InHF2 (P4/mmm): adjusting biaxial strain in the (001) plane to reach a prescribed band gap

At what biaxial strain in the (001) plane does InHF2 (P4/mmm) attain a band gap of 2.092 eV, to within 0.010 eV? Calculations with HSE06@PBE in GPAW 26.7.0 are used to answer this. All structures were first relaxed using PBE, and the present calculations were performed on these relaxed structures. Calculations are available only at the following settings: -1.5, 0, +1.5 and +3 %.

The search begins at 0 %, where the result is 2.263 eV. This is above the target, and a single run does not show in which direction to move. A second run is therefore made at −1.5 %, giving 2.357 eV.

A linear estimate from the two latest runs gives approximately +2.7 %. The nearest available setting is +3 %, where the result is 2.088 eV. The result lies within the tolerance, so the search is concluded.